Using the pressure to reach a given density for GaInTe2 (I222)

For GaInTe2 (I222), which pressure gives a density of 6.66 g/cm³, to within 0.04 g/cm³? Calculations with r2SCAN, run in VASP, will tell us. Calculations are possible at 0, 1, 2, 3 and 4 GPa, but not at any setting in between.

We start at 0 GPa, which gives 5.89 g/cm³. The current value is too low, and pressure raises the density. This points towards 2 GPa, where the result is 6.32 g/cm³.

A straight line through the last two runs reaches the target at about 3.6 GPa. The nearest available setting is 4 GPa, which gives 6.67 g/cm³. This result is close enough to the target, so no further runs are needed.